### Locating the thickness of a hydrogen-capped film with (10-10) faces at which Si3Sn (P-3m1) reaches a target electron affinity

For Si3Sn (P-3m1), we vary the thickness of a hydrogen-capped film with (10-10) faces until the electron affinity matches 4.046 eV within 0.020 eV. All runs use revTPSS in VASP. Before computing these values, we optimize the structures with PBE. The available settings are limited to 3.5, 7, 10.5 and 14 Å.

We start at 7 Å and obtain 3.878 eV. The value falls short of the target. To find the direction, we run a second calculation at 3.5 Å, which gives 3.537 eV. The value moves away from the target. We therefore turn to 10.5 Å, on the opposite side, and obtain 3.997 eV. A further step in the same direction, to 14 Å, gives 4.044 eV. This satisfies the tolerance, and the search concludes.